### Picking one of the point defects in crystals that contain germanium by its substitution energy

To find which of 14 point defects in crystals that contain germanium had a substitution energy of 1.11 eV (tolerance 0.20 eV), I calculated the substitution energy candidate by candidate using UPET with PET-OMat-S.

Values of change in volume per atom for all candidates were available from earlier calculations, as follows:

| candidate | crystal structure | defect | change in volume (%) |
|---|---|---|---|
| Mg4SiGe | P4/mmm | Li-doped, cell of 24 atoms | -0.464 |
| Si3Ge2SnN8 | Pm | Al-doped, cell of 28 atoms | 0.117 |
| Si4Ge2SnC3 | P3m1 | As-doped, cell of 30 atoms | 5.410 |
| Si2GeSnC2 | P3m1 | Ga-doped, cell of 24 atoms | -0.462 |
| Pd6Si2Ge | P-62m | Au-doped, cell of 27 atoms | 0.735 |
| SiGe2Sn | P3m1 | Bi-doped, cell of 32 atoms | 1.182 |
| WSiGe | I4mm | Zn-doped, cell of 27 atoms | -0.120 |
| Ge9Sn | R3m | Al-doped, cell of 40 atoms | -1.335 |
| SiGe9 | I-4m2 | P-doped, cell of 30 atoms | -0.403 |
| GeO2 | P4_2/mnm | Pt-doped, cell of 24 atoms | 1.985 |
| SiGe5 | C222_1 | Mn-doped, cell of 24 atoms | 0.436 |
| Si5GeSnC5 | P3m1 | Sb-doped, cell of 36 atoms | 2.678 |
| W2MoSi4Ge2 | Cm | Zn-doped, cell of 27 atoms | 0.475 |
| GeSn6C5 | P3m1 | Ga-doped, cell of 36 atoms | -1.544 |

For point defects in crystals that contain germanium, a larger change in volume per atom had mostly gone with a higher substitution energy in earlier results. I chose candidates with that in mind.

My first pick was Sb-doped Si5GeSnC5, with a result of 3.42 eV. That was too high, so I took a crystal with a smaller change in volume per atom next: Zn-doped WSiGe, with a change in volume per atom of -0.120 %. It gave 0.37 eV. From a linear estimate based on the last two results, the target corresponded to a change in volume per atom of roughly 0.559 %. The closest remaining candidate was Zn-doped W2MoSi4Ge2, at 0.475 %, which gave 1.00 eV. With this crystal inside the tolerance, the search was complete after three runs.